## Crystals that contain zinc: screening by band gap

Goal: find, among 10 crystals that contain zinc, a crystal whose band gap is 0.808 eV within 0.100 eV. Calculations use PBE in GPAW 26.7.0, one candidate at a time. Mean nearest-neighbour distances for each candidate, from earlier calculations:

| candidate | structure | mean nearest-neighbour distance (Å) |
|---|---|---|
| Mn2ZnCdSe4 | Pm | 2.5171 |
| ZnPbSeS | P6_3mc | 2.5466 |
| TaZn2 | cubic Laves | 2.6540 |
| MgZn | R-3m | 2.8835 |
| ZnCd2Te2Se | I-4m2 | 2.6915 |
| MgZnSe2 | P6_3mc | 2.5093 |
| Ba2ZnWO6 | Fm-3m | 2.1584 |
| ZnGeTe2 | R-3m | 2.9158 |
| Zn3TeO2 | Imm2 | 2.1233 |
| Mg4ZnO5 | I4/m | 2.1179 |

Among crystals that contain zinc, a larger mean nearest-neighbour distance has mostly gone with a smaller band gap in earlier results, so the choice is made with that in mind. The search starts with MgZnSe2, whose band gap comes out at 1.559 eV. Too high. Next is TaZn2, which has a larger mean nearest-neighbour distance (2.6540 Å), giving 0.000 eV. The two most recent results, joined by a straight line, point to a mean nearest-neighbour distance of roughly 2.5790 Å. ZnPbSeS, with 2.5466 Å, is the nearest remaining candidate, and its calculation gave 0.723 eV. That matches the target within tolerance, and the search ends with this crystal.